Using PET-MAD-S 1.6 in UPET 0.3.1, I searched for the biaxial strain in the (001) plane at which the calculated density of GaBP2 (P-4m2) equals 3.85 g/cm³ to within 0.01 g/cm³. Calculations can be carried out only at the following settings: -3, -2, -1 and 0 %.

I started the search at 0 %, which gave 3.79 g/cm³.

The value obtained so far was too low. Since stretching a crystal usually lowers its density, I chose -2 % as the next setting, which gave 3.90 g/cm³.

From a linear estimate through the last two points, the target should lie at roughly -1.1 %. I chose -1 % as the nearest available setting, which gave 3.85 g/cm³.

This is close enough to 3.85 g/cm³ to fall within the tolerance, so no further runs were needed.

All runs described above are collected below in the order in which they were made.

| strain (%) | density (g/cm³) |
|---|---|
| 0 | 3.79 |
| -2 | 3.90 |
| -1 | 3.85 |